Suppose we want a crystal with a mean nearest-neighbour distance of 2.17 Å, give or take 0.02 Å, among 15 crystals of space group P-42m. We calculate the mean nearest-neighbour distance of the candidates one by one with PET-OMAD-S, using UPET. For each candidate we already know the mean atomic mass, as the following table shows.

```
candidate,mean atomic mass (u)
Cd3Cu3P4,65.18
Ga4SbAs2P,72.68
In4SbAs2P,95.23
Ag2HgI4,131.99
Y6AlInN8,49.21
KNaCu2Mo2N4,43.71
In5CuSe8,90.67
Zn4TeSe2S,72.39
In4AsPN2,74.15
Si6GeSn,44.98
In4SbAsP2,89.74
Al4SbAsN2,41.58
AlGa2InP4,50.64
MgZn5As4,65.09
AlGaIn6Se8,88.59
```

For crystals of space group P-42m, earlier results show that the mean atomic mass and the mean nearest-neighbour distance mostly rise together, so that a higher mean atomic mass goes with a larger mean nearest-neighbour distance. We used this trend to pick the next candidate.

The first candidate is Ga4SbAs2P, and its mean nearest-neighbour distance comes out as 2.44 Å. This is too high, so we next take a crystal with a lower mean atomic mass: KNaCu2Mo2N4, whose mean atomic mass is 43.71 u. It gives 2.16 Å. This crystal is therefore the one we set out to find, with 2.17 Å as the target, and no further candidates needed checking.